## Searching among crystals that contain carbon for a chosen elastic constant C12

Calculations with MACE-MPA-0, run in MACE 0.3.16, are used here to find which of 13 crystals that contain carbon has an elastic constant C12 of 115 GPa, within a tolerance of 6 GPa, testing one candidate at a time. The starting point is the formation energy of each candidate, which earlier calculations have already supplied:

```
candidate   structure  formation energy (eV/atom)
HfTa3P2C2        P3m1                      -0.593
HfHgCO           P3m1                      -0.640
TaNb3P3C          R3m                      -0.595
Nb3CN2          P-6m2                      -0.735
V3Ga2Fe3C2      P-4m2                      -0.199
TaVMoC3          P3m1                      -0.314
GeCO4           F-43m                      -1.111
Si20Sn3C         P3m1                       0.123
MoSiC2            R3m                       0.144
TiVCN            P3m1                      -0.988
Ti3Nb3C4        P-3m1                      -0.548
Ta6AlSiC4       P-6m2                      -0.588
TiTaC           P-3m1                      -0.641
```

In earlier results for crystals that contain carbon, the formation energy and the elastic constant C12 have mostly moved in opposite directions, so that a higher formation energy meant a lower elastic constant C12. The search follows this trend.

1. For Ta6AlSiC4, tried first, the elastic constant C12 is 164 GPa.
2. Too high, so we move to a higher formation energy. The choice is TaVMoC3, whose formation energy is -0.314 eV/atom, and its result is 220 GPa.
3. Contrary to what the formation energy suggested, TaVMoC3 takes the result further from the target. The rule of thumb has its limits, and we carry on. To bring the value down toward the target, we take MoSiC2, with a higher formation energy of 0.144 eV/atom. Its result is 77 GPa.
4. Following a straight line through the latest pair of results gives a formation energy of about 0.022 eV/atom. At 0.123 eV/atom, Si20Sn3C is the closest candidate left, and it gives 52 GPa.
5. The result for Si20Sn3C moved away from the target, against the rule of thumb, so the formation energy is not all that counts. The search goes on. Since the value falls short, the search moves to V3Ga2Fe3C2, whose formation energy of -0.199 eV/atom is lower. It gives 114 GPa.

The target of 115 GPa has now been reached closely enough, and this crystal ends the search after five runs.